The aim of this search is to find the biaxial strain in the (001) plane at which the density of TiNbGa2 (Pmmm) reaches 7.369 g/cm³, within 0.010 g/cm³. The question is answered with SCAN calculations in VASP 6.6.1. It should be kept in mind that the runs are restricted to the settings -2.25, -1.5, -0.75 and 0 %.

The initial run is made at -0.75 % and gives 7.442 g/cm³.

So far the value is too high. Since stretching a crystal usually lowers its density, the next setting should lie on the side that corrects this, and 0 % was chosen. It gave 7.364 g/cm³.

This is close enough to the target to end the search, which took two runs in total.